Using LDA in VASP, we will calculate the mean nearest-neighbour distance of 9 crystals of space group P4mm one by one until we find one at 2.3082 Å, allowing a deviation of 0.0200 Å. Before starting, here is the mean atomic mass of each candidate, which is already known.

```
candidate  mean atomic mass (u)
CoNiSi2                   43.45
TiFeRhRe                  98.21
CsYO2                     63.45
NaNbBi2O6                 62.98
YScGa2N4                  41.17
Ba2TiSnO6                 53.72
FeCoNiPt                  92.14
Sr2HfTiO6                 49.76
ZrTiGe2O6                 38.03
```

Earlier results for crystals of space group P4mm show that those with a higher mean atomic mass mostly have a larger mean nearest-neighbour distance. We can use this to guide the choice.

We begin with Ba2TiSnO6. Its calculated mean nearest-neighbour distance is 2.1212 Å.

This is too low, so a crystal with a higher mean atomic mass is taken next: CsYO2, with 63.45 u. It gives 2.3187 Å.

That value is close enough to the target of 2.3082 Å, and this crystal is the one the search was after. It took two runs.